The search covers 10 films that contain tantalum. Target: a work function of 3.5 eV, tolerance 0.1 eV. Each candidate is calculated separately with r2SCAN in GPAW 26.7.0.

Known mean nearest-neighbour distances of the candidates, from earlier calculations, are as follows.

```
candidate      crystal structure    film  mean nearest-neighbour distance (Å)
TaTe4(100)                P4/mcc  13.3 Å                               2.8810
TaP(110)                  I4_1md   7.1 Å                               2.4553
HfTa2Si6(001)               C222  13.3 Å                               2.5800
TaVRu2(110)               P4/mmm   4.1 Å                               2.5348
TaNbC(11-20)                P3m1   6.2 Å                               2.1056
TiTaSi4(110)                F222   8.3 Å                               2.5117
TaAs(100)                 I4_1md   6.9 Å                               2.5559
HfTa2Ge6(001)               C222  13.7 Å                               2.6668
TaAsP(110)                  C2/m  12.3 Å                               2.5376
TaC(001)               rock salt   6.7 Å                               2.1595
```

Within films that contain tantalum, earlier results link a larger mean nearest-neighbour distance to a larger work function in most cases. The selection relies on this.

TaAs(100) is calculated first. Its work function is 4.9 eV.

To bring the value down, a crystal with a smaller mean nearest-neighbour distance is taken: TaC(001), at 2.1595 Å. Its result is 3.5 eV.

This crystal is the one sought. The search is complete.